Target: a minimum direct gap of 1.595 eV within 0.020 eV for BP (wurtzite). Variable: thickness of a film with (10-10) faces. Calculations: r2SCAN+D4, VASP. Structural relaxation was done separately, with r2SCAN. Runs can be made only at 8.3, 11, 13.8 and 16.5 Å.

Starting at 13.8 Å: 1.679 eV. Since the value is too high and one run cannot show the direction, the next run is at 11 Å. It gives 1.739 eV. The step moved away from the target. Reversing, to 16.5 Å, gives 1.605 eV. The target is 1.595 eV, and this result is within the tolerance. Total: three runs.